Goal: among 9 tungsten-doped crystals that contain nitrogen, one with a change in volume per atom of −0.639 %, within 0.040 %. I run SevenNet-0 in SevenNet on the candidates one after the other. From earlier calculations I already have the distance to the site's neighbours of each candidate:

```
candidate  crystal structure                     defect  mean distance to neighbours (Å)
Nb2Cr2CN                P4mm  W-doped, cell of 24 atoms                            2.187
TaMoN2                 P-3m1  W-doped, cell of 36 atoms                            2.231
TaNbCN                  Amm2  W-doped, cell of 24 atoms                            2.288
HfTi4N5                 R-3m  W-doped, cell of 40 atoms                            2.179
TiNbCN                  P3m1  W-doped, cell of 36 atoms                            2.177
Zr2Hf2N3                 R3m  W-doped, cell of 28 atoms                            2.241
Nb3CN2                 P-6m2  W-doped, cell of 24 atoms                            2.235
V2CN                  P4/mmm  W-doped, cell of 32 atoms                            2.112
TaNbN2                 P-6m2  W-doped, cell of 32 atoms                            2.254
```

For tungsten-doped crystals that contain nitrogen, earlier results suggest that when the distance to the site's neighbours is larger, the change in volume per atom is mostly smaller. That guides my next pick. The first candidate is W-doped Nb2Cr2CN, and its change in volume per atom comes out as −0.105 %. Above target. Next candidate: W-doped Nb3CN2, distance to the site's neighbours 2.235 Å, which is larger. It gives −0.675 %. W-doped Nb3CN2 comes out at −0.675 %, which meets the target of −0.639 %.